**Screening crystals with the cubic perovskite structure for a chosen maximum lasting d-shell moment**

This search covers 10 crystals with the cubic perovskite structure. The target is a maximum lasting d-shell moment of 0.7 μB, within 0.1 μB, and each candidate gets its own PBEsol+DMFT run in w2dynamics. Geometries were taken from an earlier relaxation with r2SCAN. The DMFT results are for the paramagnetic state at 600 K.

Earlier calculations provide the following values of maximum instantaneous d-shell moment for the candidates.

| candidate | max. instantaneous moment of a d shell (μB) |
|---|---|
| NbPbO3 | 1.490 |
| NiBiO3 | 1.318 |
| BaMoO3 | 1.809 |
| LaCuO3 | 0.939 |
| BaTiSe3 | 1.486 |
| SrFeO3 | 3.871 |
| YCuO3 | 0.951 |
| TiPbS3 | 1.463 |
| SrVO3 | 1.578 |
| LuCuO3 | 0.953 |

Earlier results show a trend for crystals with the cubic perovskite structure. A larger maximum instantaneous d-shell moment usually comes with a larger maximum lasting d-shell moment. We choose candidates with this in mind. We start with SrFeO3, which gives 3.7 μB. The value is above the target. We move to a smaller maximum instantaneous d-shell moment and try NbPbO3 (1.490 μB), which gives 0.2 μB. A straight line through the last two results puts the target at a maximum instantaneous d-shell moment of about 1.830 μB. Of the remaining crystals, BaMoO3 comes nearest (1.809 μB). It gives 0.6 μB. This crystal fits, and the search is done after three runs.